### Search among crystals of space group P-6m2 for a target elastic constant C11

Candidates: 9 crystals of space group P-6m2. Target: an elastic constant C11 of 194.8 GPa, within 4.0 GPa. Method PET-OMat-S, code UPET, one candidate per run. From earlier calculations, the volume per atom values are as follows.

```
candidate,volume per atom (Å³)
CdNi2Au2Ge,15.5
Co3Ge2,13.0
Cd2Ni6HgPb3,18.2
Al2NiAgSn2,19.8
AlInCo2Cu2,13.5
WMoN2,10.1
CdNi2Ag2Ge,15.4
CdNi2Cu2Ge,13.4
Mn3Pd,12.3
```

Trend from earlier results, limited to crystals of space group P-6m2: larger volume per atom, mostly lower elastic constant C11. Candidates are picked accordingly.

Starting with CdNi2Au2Ge gives an elastic constant C11 of 175.8 GPa. Too low. The next choice is CdNi2Ag2Ge, whose volume per atom is smaller at 15.4 Å³. It yields 170.3 GPa. Contrary to the rule of thumb, CdNi2Ag2Ge is further from the target than the previous candidate. The volume per atom is not the only factor. Since the value is below the target, a candidate with a smaller volume per atom follows: AlInCo2Cu2, at 13.5 Å³. Result: 192.3 GPa. This is the crystal sought, and the search ends.